**Tuning the minimum optical phonon frequency of WS2 (single layer) by strain along a shortest lattice vector under uniaxial stress**

For WS2 (single layer), we look for the strain along a shortest lattice vector under uniaxial stress that gives a minimum optical phonon frequency of 308 cm⁻¹, accepting a deviation of 1 cm⁻¹. The runs are done with tblite at the GFN1-xTB level. Keep in mind that calculations are possible at 0, +1.5, +3 and +4.5 % and at no other settings.

We begin with +3 %, which yields 299 cm⁻¹. That is too low. With one run we cannot tell which way to go, so a second run is made at +4.5 %. It gives 295 cm⁻¹. From a linear estimate through the two most recent runs, the target should lie at about −0.4 %. The next run is at 0 %, the nearest available setting, and gives 308 cm⁻¹. That is close enough to the target, and no further run is needed.